Among 11 crystals of space group P6/mmm, the search is for a crystal with a density of 18.7 g/cm³, within 0.5 g/cm³, and the candidates are taken one by one and calculated with r2SCAN using VASP 6.6.1. Each candidate's mean atomic mass is available beforehand and is given in the following table.

| candidate | mean atomic mass (u) |
|---|---|
| W | 183.8 |
| Os | 190.2 |
| In | 114.8 |
| Bi | 209.0 |
| NbB2 | 38.2 |
| LaRu3Si2 | 83.0 |
| ZrCo3B2 | 48.3 |
| InP | 72.9 |
| K | 39.1 |
| Cr2Be | 37.7 |
| Cd2Ru | 108.6 |

For crystals of space group P6/mmm, earlier results indicate that a higher mean atomic mass mostly comes with a higher density. This relation is used to direct the search.

For the first candidate, Os, the result is 21.8 g/cm³. The result lies above the target, so the next candidate should have a lower mean atomic mass. This is W, whose mean atomic mass is 183.8 u, and it yields 18.7 g/cm³. This crystal thus meets the target of 18.7 g/cm³, which concludes the search.